Crystals that contain titanium screened by formation energy

Question: which of the 10 crystals that contain titanium has a formation energy of −1.0622 eV/atom, within 0.1000 eV/atom? The formation energy is calculated with LDA in SIESTA, one candidate at a time.

Earlier calculations give the following values of mean nearest-neighbour distance for the candidates.

| candidate | mean nearest-neighbour distance (Å) |
|---|---|
| TiNbSi2 (Cmmm) | 2.548 |
| TiSnS4 (Imma) | 2.444 |
| TiAl (P-3m1) | 2.750 |
| Ti3VSi3Ge (Pm) | 2.453 |
| Zr2TiWSi4 (Pm) | 2.505 |
| HfTiPb2O6 (P4/mmm) | 2.120 |
| RbTiSeO (Pmm2) | 2.244 |
| BaTiSnPbO6 (F-43m) | 2.130 |
| TiSnSe4 (P3m1) | 2.630 |
| TiTaO4 (Cmmm) | 1.974 |

For crystals that contain titanium, earlier results indicate that mean nearest-neighbour distance and formation energy mostly rise together: a larger mean nearest-neighbour distance usually means a higher formation energy. The next candidate is picked on this basis.

Run 1, Ti3VSi3Ge: −0.6965 eV/atom.

Since the last result is too high, the next candidate has a smaller mean nearest-neighbour distance: TiSnS4, at 2.444 Å, giving −1.0034 eV/atom.

The result matches the target −1.0622 eV/atom, so this is the crystal looked for. The search stops after two runs.